# Which strain along [111] under uniaxial stress gives NaCl (rock salt) the maximum zone-centre phonon frequency without LO shift we want?

I want the maximum zone-centre phonon frequency without LO shift of NaCl (rock salt) to come to 155.13 cm⁻¹, within 0.60 cm⁻¹, and I search for the strain along [111] under uniaxial stress that achieves this with PBE+D3 calculations in Quantum ESPRESSO 7.5. You can choose among -3, -1.5, 0, +1.5 and +3 %, since these are the settings at which runs can be done.

My first run, at 0 %, gives 150.57 cm⁻¹. The value is below the target. With a single run I cannot tell the direction, so I try −3 % next and get 157.21 cm⁻¹.

I fit a straight line to the last two runs and read off about −2.1 %. The run at −1.5 %, the nearest available setting, gives 153.97 cm⁻¹. I have to stop without a setting that fits. −3 % and −1.5 % sit next to each other and bracket 155.13 cm⁻¹, but each result is outside the tolerance. Of the two, −1.5 % comes closest at 153.97 cm⁻¹. On a straight line between them, the target would be met at about −2.0 %.